**Finding the biaxial strain in the (001) plane that gives SiTe2 (Ibam) the wanted minimum direct gap**

The goal is a minimum direct gap of 0.436 eV for SiTe2 (Ibam), within 0.005 eV. We vary the biaxial strain in the (001) plane and calculate each setting with r2SCAN+D3(BJ) in GPAW. We can run the calculations only at -1.5, -0.75, 0, +0.75 and +1.5 %.

Our first run uses +1.5 % and returns 0.534 eV. Our first run sits at an extreme setting, and its value comes out too high. Only settings on one side remain, so we try +0.75 % next, which gives 0.504 eV.

The linear estimate from the last two runs points to about −0.95 %, so we run the nearest setting, −0.75 %, and get 0.448 eV. The last step goes the right way but not far enough, so we continue to −1.5 %. It gives 0.423 eV. No setting reaches 0.436 eV within the tolerance. The target lies between the results for −1.5 % and −0.75 %, but neither comes close enough. The closest is −0.75 %, with 0.448 eV. A straight line between the two results reaches 0.436 eV at about −1.11 %.